**Matching a target ionisation energy across sheets that contain bromine**

Among 9 sheets that contain bromine, we look for an ionisation energy of 7.9 eV, within 0.1 eV. One candidate at a time, HSE06@PBE calculations in GPAW give the ionisation energy. All structures come from a prior relaxation with r2SCAN+D3(BJ).

We start from the band gap of each candidate, which earlier calculations provide. These values appear in the table below.

| candidate | form | band gap (eV) |
|---|---|---|
| CdGeBr6 | single layer | 2.61 |
| NbSeSBr2 | single layer | 2.03 |
| IrBr3 | 2 layers | 2.92 |
| NbS2Br2 | 2 layers | 2.47 |
| AuBr | 3 layers | 2.51 |
| CdBr2 | parallel, Br over a deeper Br | 4.18 |
| Nb2SeS3Br4 | single layer | 2.29 |
| ZrBrN | 3 layers | 3.13 |
| Bi2BrClO2 | 2 layers | 3.33 |

We choose candidates using a trend from earlier results for sheets that contain bromine: where the band gap is larger, the ionisation energy is mostly higher.

For AuBr, the first candidate, we get 5.7 eV. The value falls short, and CdBr2 (band gap 4.18 eV, which is larger) comes next, giving 8.0 eV. So this crystal is the one we look for, found after two runs.